## Matching a set density within a group of crystals that contain tungsten

The search looks among 15 crystals that contain tungsten for one with a density of 14.1 g/cm³, within 0.5 g/cm³. Each candidate is calculated in turn with PBE in Quantum ESPRESSO. Each candidate's mean atomic mass is known beforehand, as listed below.

| candidate | mean atomic mass (u) |
|---|---|
| W3Mo (Ama2) | 161.9 |
| HfCo2WSi2 (Pmc2_1) | 89.4 |
| Rb2WO4 (spinel) | 59.8 |
| ReW3 (Pm-3n) | 184.4 |
| VWAsC (R3m) | 80.4 |
| Sr2ZnWO6 (P2_1/c) | 52.0 |
| NbAgWO6 (R3) | 53.4 |
| RuW3 (P2/m) | 163.1 |
| ZrWN2 (R-3m) | 75.8 |
| VWC2 (Pmm2) | 64.7 |
| NbW5 (Cmmm) | 168.7 |
| ZnWF6 (R-3) | 45.4 |
| CrW3N4 (P3m1) | 82.4 |
| CsW2N6 (Fd-3m) | 65.0 |
| TiCuRuW (P4mm) | 99.1 |

Among crystals that contain tungsten, a higher mean atomic mass mostly goes with a higher density, according to earlier results. The search made use of this. NbAgWO6 is calculated first. Its density comes out as 6.6 g/cm³. The result is too low. The next crystal, TiCuRuW, has a higher mean atomic mass of 99.1 u. It yields 11.3 g/cm³. This lies below the target. A higher mean atomic mass is needed. W3Mo has 161.9 u and gives 16.5 g/cm³. Of the values computed in three runs, the one for W3Mo (16.5 g/cm³) came closest. By those results and the search rule, the wanted crystal should have a mean atomic mass between 99.1 u and 161.9 u. No untried candidate falls there, so the search ends without a result.